The thickness of a film with (110) faces at which TiN (rock salt) reaches a target mean nearest-neighbour distance

The aim is to find the thickness of a film with (110) faces that gives TiN (rock salt) a mean nearest-neighbour distance of 2.0283 Å, to within 0.0030 Å. We run calculations with PET-OMat-S in UPET to find it. Only the following settings are possible for the runs: 6, 7.5, 9 and 10.5 Å.

The first result, at 10.5 Å, is 2.0574 Å.

The search started at one end of the range, and the result was too high. That leaves only the settings on one side. I chose 9 Å for the next run. The result was 2.0497 Å.

We moved in the right direction but did not reach the target. So we continue to 7.5 Å. The result is 2.0301 Å.

That is close enough to the target of 2.0283 Å. The search stops here.